Question: at which pressure does the density of Si (diamond) reach 2.383 g/cm³, within 0.008 g/cm³? We answer this with SCC-DFTB calculations in DFTB+. Runs are only possible at 0, 2, 4, 6 and 8 GPa.

At 0 GPa, the first calculation gives 2.293 g/cm³.

So far the result is too low. From physics, pressure raises the density. The next setting is chosen on the side this points to. 2 GPa gives 2.338 g/cm³.

A straight line through the last two runs reaches the target at about 4.0 GPa. The nearest available setting is 4 GPa, which gives 2.382 g/cm³.

This matches 2.383 g/cm³ within the tolerance. No further runs are needed.

All runs from this page are collected here. They appear in the order they were made.

```
pressure (GPa)	density (g/cm³)
0	2.293
2	2.338
4	2.382
```